Calculations with MACE-MPA-0 in MACE 0.3.16 tell us at which share of W replaced by Mo the lattice parameter c of HfWN2 (P-6) equals 5.984 Å within 0.002 Å. The available runs use 0, 33.3, 66.7 and 100 %, and nothing lies in between.

The first run, at 0 %, gives 5.954 Å. The search starts at the end of the available range, but the value there is too low. As a result, every remaining candidate lies on one side, and 33.3 % comes next. It yields 5.979 Å. The value moves toward the target without reaching it. A run further on, at 100 %, returns 6.003 Å. Since the results at 33.3 % and 100 % bracket the target, we try 66.7 %, which lies between them, and obtain 5.985 Å. This meets the target of 5.984 Å within the tolerance, after four runs in total.